We want to find the biaxial strain in the (100) plane at which Zn2As2O7 (C2/m) has a minimum direct gap of 2.018 eV, give or take 0.008 eV. To do so, we run calculations with PBE in GPAW 26.7.0. The calculations can only be carried out at a fixed set of settings, namely 0, +0.5, +1 and +1.5 %.

We begin at 0 %, which gives 2.183 eV.

The first run already used a setting at one end of the available range, and its result came out too high. That leaves only settings on one side to try, so the next run uses +1 %. It gives 2.081 eV.

The last two points, joined by a straight line, suggest about +1.62 %. So the next run is at +1.5 %, the nearest setting, with a result of 2.019 eV.

This result is within the tolerance, which brings the search to an end.